The task is to find, among 11 crystals of space group Pnnm, a crystal with a shear modulus of 52.1 GPa, to within 4.0 GPa. Each candidate is calculated separately with PBEsol in VASP.

Earlier calculations give the mean nearest-neighbour distance for every candidate. These values are collected in the following table.

```json
[
  {"candidate": "AlS", "mean nearest-neighbour distance (Å)": 2.30},
  {"candidate": "RuBi2", "mean nearest-neighbour distance (Å)": 2.70},
  {"candidate": "OsSe2", "mean nearest-neighbour distance (Å)": 2.45},
  {"candidate": "CaI2", "mean nearest-neighbour distance (Å)": 3.09},
  {"candidate": "SrCl2", "mean nearest-neighbour distance (Å)": 2.87},
  {"candidate": "CaCl2", "mean nearest-neighbour distance (Å)": 2.72},
  {"candidate": "CoTe2", "mean nearest-neighbour distance (Å)": 2.54},
  {"candidate": "FeAs2", "mean nearest-neighbour distance (Å)": 2.33},
  {"candidate": "RuAs2", "mean nearest-neighbour distance (Å)": 2.43},
  {"candidate": "AlGaCu2O4", "mean nearest-neighbour distance (Å)": 1.87},
  {"candidate": "CdCl2", "mean nearest-neighbour distance (Å)": 2.60}
]
```

Earlier results for crystals of space group Pnnm show that those with a larger mean nearest-neighbour distance mostly have a lower shear modulus. This guides the choice of the next candidate.

For CaI2, the first candidate, the calculation gives 8.4 GPa.

We need a higher value and therefore a smaller mean nearest-neighbour distance. The next candidate, CaCl2 (2.72 Å), yields 12.3 GPa.

This is too low, so the next candidate has a smaller mean nearest-neighbour distance: RuAs2, with 2.43 Å. It gives 114.8 GPa.

Drawing a straight line through the last two results gives a mean nearest-neighbour distance of about 2.61 Å for the target. Next, then, is CdCl2 (2.60 Å), with 13.7 GPa.

A straight line through the last two results puts the target at a mean nearest-neighbour distance of about 2.54 Å. Of those left, CoTe2 comes nearest (2.54 Å), and it gives 49.9 GPa.

This crystal meets the target of 52.1 GPa, and the search stops here.